Using VASP and PBEsol, we look for the biaxial strain in the (010) plane at which the calculated volume per atom of ZrO2 (Pca2_1) equals 10.824 Å³, allowing a deviation of 0.040 Å³. The calculations in this exercise can only be run at the following settings: -3, -1.5, 0, +1.5 and +3 %.

Our first run is at +1.5 %, and it comes out at 11.452 Å³.

Since the value is too high and stretching a crystal usually gives it more volume, there is no need to test settings on the other side. The next run, at −1.5 %, produces 11.023 Å³.

The linear estimate based on the last two runs is about −2.9 %. Since −3 % is the nearest setting we have, we run there and find 10.810 Å³.

The result is within the accepted tolerance, so we can stop.